What biaxial strain in the (100) plane brings Si4SnC5 (I-4m2) to the wanted mean nearest-neighbour distance

Problem: find the biaxial strain in the (100) plane for which the mean nearest-neighbour distance of Si4SnC5 (I-4m2) is 1.9346 Å, within 0.0030 Å. Method: calculations with PET-OMAD-S, carried out in UPET 0.3.1. We are restricted to runs at -3, -1.5, 0, +1.5 and +3 %.

We start at +3 %. The result is 1.9446 Å. The value so far is too high. Since stretching a crystal usually moves its atoms apart, the next setting to try is 0 %, which gives 1.9226 Å. The linear estimate from the last two runs is about +1.6 %. The closest setting we can use is +1.5 %, and there the result is 1.9341 Å. No more runs are needed, since this result is within the tolerance of the target.